# A screen of crystals that contain zinc by effective hole mass

The goal was to find, among 10 crystals that contain zinc, a crystal with an effective hole mass of 0.71 mₑ, give or take 0.04 mₑ. Candidates were calculated one by one with GLLB-SC in GPAW. The structures used here had first been relaxed with PBE+D3(BJ).

The minimum direct gap of the candidates had been calculated before, and the values appear in the table below.

<table>
<tr><th>candidate</th><th>minimum direct gap (eV)</th></tr>
<tr><td>ZnPbSeS (P3m1)</td><td>0.6</td></tr>
<tr><td>ZnPbI4 (P3m1)</td><td>2.9</td></tr>
<tr><td>Zn2PI (R3m)</td><td>1.8</td></tr>
<tr><td>ZnGeBr6 (R3)</td><td>2.6</td></tr>
<tr><td>ZnSnSe2 (R3m)</td><td>1.2</td></tr>
<tr><td>ZrZnI6 (R3)</td><td>2.5</td></tr>
<tr><td>Zn2BrCl3 (P3m1)</td><td>5.2</td></tr>
<tr><td>MgZnBr4 (P2/m)</td><td>5.4</td></tr>
<tr><td>ZnSiN2 (R3m)</td><td>1.9</td></tr>
<tr><td>Zn2AsBr (P2)</td><td>1.0</td></tr>
</table>

Previous calculations on crystals that contain zinc had shown a tendency for the effective hole mass to be larger when the minimum direct gap was larger. That tendency guided which candidate came next. The calculation for Zn2PI, the first candidate, gave 0.26 mₑ. The result fell short, so a crystal with a larger minimum direct gap came next. ZnPbI4, at 2.9 eV, gave 0.79 mₑ. A straight line through the last two results put the target at a minimum direct gap of about 2.7 eV. Of the remaining candidates, ZnGeBr6 came nearest, with 2.6 eV, and it gave 1.18 mₑ. The value for ZnGeBr6 ended up further from the target, so the minimum direct gap evidently did not settle everything. The search proceeded. Since the value was above the target, ZnSiN2 was tried next, with a smaller minimum direct gap of 1.9 eV. The result was 0.52 mₑ. A linear estimate from the last two results pointed to a minimum direct gap of roughly 2.1 eV. The closest candidate left was ZrZnI6 (2.5 eV), which gave 0.69 mₑ. The match was close enough to 0.71 mₑ, and the search among the crystals ended with this one.